# Picking one of the crystals of space group Imma that contain tellurium by its density

Task: among 13 crystals of space group Imma that contain tellurium, locate one whose density lies within 0.1 g/cm³ of 6.9 g/cm³. Each candidate gets its own r2SCAN calculation in VASP 6.6.1.

Known beforehand for all candidates, the mean atomic mass is:

```
candidate   mean atomic mass (u)
GeSnTe2                    111.6
HfSnTe4                    134.6
Mg3ZnTeSe3                  62.9
MgHgTe2                    120.0
CdPb3Te4                   155.6
LiTaTeO6                    45.7
LiBiTeO6                    48.8
MgSn2PbTe4                 122.4
In2TeN                      92.8
NbInTe4                    119.7
WSnTe4                     135.5
NbBiTe4                    135.4
Cd3SnTe4                   120.8
```

Among crystals of space group Imma that contain tellurium, a higher mean atomic mass mostly goes with a higher density, according to earlier results. The search uses this to pick candidates. We begin the search at MgSn2PbTe4, which yields 6.4 g/cm³. That is too low, so we move to a crystal with a higher mean atomic mass: NbBiTe4, at 135.4 u. It gives 6.5 g/cm³. We need a higher value and turn to CdPb3Te4, with a higher mean atomic mass of 155.6 u. It returns 7.8 g/cm³. The linear estimate from the last two results points to a mean atomic mass near 141.6 u. The closest remaining candidate is WSnTe4, at 135.5 u. Result: 6.9 g/cm³. This is the crystal we want, and the search ends.